The search covers 10 crystals of space group R-3m that contain oxygen. The goal is a maximum zone-centre phonon frequency without LO shift within 9.00 cm⁻¹ of 655.02 cm⁻¹, computed with rigid-ion Morse in LAMMPS for one candidate after another. From earlier calculations, the candidates have the following mean nearest-neighbour distances:

| candidate | mean nearest-neighbour distance (Å) |
|---|---|
| MgZn4O5 | 2.0891 |
| AlCuO2 | 1.8586 |
| Mg3ZnGe2O8 | 1.8401 |
| MgCoO2 | 2.1204 |
| Mg3ZnSn2O8 | 1.9720 |
| MgMnO2 | 2.1571 |
| Mg3ZnSi2O8 | 1.7659 |
| SrCa3O4 | 2.4175 |
| Mg4ZnO5 | 2.1107 |
| CaZn3O4 | 2.1410 |

Earlier results for crystals of space group R-3m that contain oxygen show that those with a larger mean nearest-neighbour distance mostly have a lower maximum zone-centre phonon frequency without LO shift. This guides the choice.

1. Mg4ZnO5 is calculated first and gives 718.74 cm⁻¹.
2. The result lies above the target. A crystal with a larger mean nearest-neighbour distance comes next, MgMnO2 (2.1571 Å), and gives 649.01 cm⁻¹.

That matches the target of 655.02 cm⁻¹, and the search among the crystals stops here.